### The biaxial strain in the (110) plane that gives GaSb (zinc blende) a chosen mean nearest-neighbour distance

The task is to find a biaxial strain in the (110) plane for GaSb (zinc blende). At that biaxial strain in the (110) plane, the mean nearest-neighbour distance should be 2.6356 Å, within 0.0009 Å. Calculations with LDA in GPAW answer this. The settings at which a calculation may be performed are restricted to 0, +0.8, +1.6 and +2.4 %.

The first run is at 0 %. It gives 2.6172 Å. So far the result was too low. It is known that stretching a crystal usually moves its atoms apart. That pointed to +1.6 % as the next setting. The run gave 2.6292 Å. A linear estimate from the last two runs points to about +2.45 %. The run at +2.4 % is the nearest possible. Its value is 2.6350 Å. This result is within the tolerance. In total the search used three runs.